At which pressure does the change in volume per atom of InCuO (P4_322) reach -6.72 %, within 0.30 %? Calculations with r2SCAN in VASP answer this. Settings other than 1.5, 3, 4.5 and 6 GPa are not available.

First run: 3 GPa, with -4.92 %.

The value is too high. With only one run, the direction is unknown, so 6 GPa is tried next and gives -8.56 %.

The last two runs, joined by a straight line, reach the target at about 4.5 GPa. The run at 4.5 GPa, the nearest setting, yields -6.89 %.

The target -6.72 % is met within the tolerance, which ends the search after three runs.